To find the biaxial strain in the (0001) plane at which AlGa2InSe4 (P3m1) has a band gap of 1.01 eV (within 0.03 eV), I ran a series of PBE+D3(BJ) calculations in GPAW. Runs are possible at -2, -1, 0, +1 and +2 % and at no other settings.

At -1 %, the calculation gives 0.94 eV. Too low, but with only one run the direction is unknown. A run at 0 % gave 0.87 eV.

Drawing a straight line through the two most recent points puts the target near -2.0 %, so the next run is at -2 %, the closest setting available, and it yields 1.01 eV. With the result inside the tolerance, the search stops at this point.